Using PW91 in SIESTA, we look for a crystal with a lattice parameter a of 3.5909 Å, within 0.0400 Å, among 14 crystals of the Cu3Au type. The candidates are calculated one by one. Before starting, here is the mean atomic mass of every candidate:

\begin{tabular}{lr}
\hline
candidate & mean atomic mass (u) \\
\hline
Cu3Pt & 96.4 \\
NiCu3 & 62.3 \\
AuPd3 & 129.1 \\
NbRh3 & 100.4 \\
FeCo3 & 58.2 \\
ZrIr3 & 167.0 \\
AgAu3 & 174.7 \\
AuPt3 & 195.6 \\
CaBi3 & 166.8 \\
Ti3Au & 85.1 \\
Pt3Pb & 198.1 \\
LuIn3 & 129.9 \\
TaIr3 & 189.4 \\
TiPd3 & 91.8 \\
\hline
\end{tabular}

To choose the next candidate, we use a trend seen in earlier results for crystals of the Cu3Au type: those with a higher mean atomic mass mostly have a larger lattice parameter a. For Cu3Pt, our first candidate, the calculation gives 3.7266 Å. The value is too high, so we choose Ti3Au, which has a lower mean atomic mass of 85.1 u. The calculation gives 4.0737 Å. The result for Ti3Au moved away from the target, against the rule of thumb. So the mean atomic mass is not all that counts. We continue the search. We need a lower result, which points to a lower mean atomic mass. FeCo3, with 58.2 u, gives 3.5456 Å. A straight line through the last two results puts the target at a mean atomic mass of about 60.5 u. Of the remaining candidates, NiCu3 (62.3 u) comes nearest, and it gives 3.5840 Å. This is within the tolerance, so this crystal is the one we were looking for.